## How the volume per atom of Pd (hcp) depends on biaxial strain in the (10-10) plane

At what biaxial strain in the (10-10) plane does the volume per atom of Pd (hcp) come to 14.892 Å³, to within 0.020 Å³? I looked for it with r2SCAN, run in VASP. I can only run it at -2, -1, 0, +1 and +2 %.

I started at -1 %. That gives 14.966 Å³. The current value is too high. The relevant fact here is that stretching a crystal usually gives it more volume. Following it, the next setting is -2 %. That run gives 14.883 Å³. That is close enough to the target of 14.892 Å³, and I stopped there.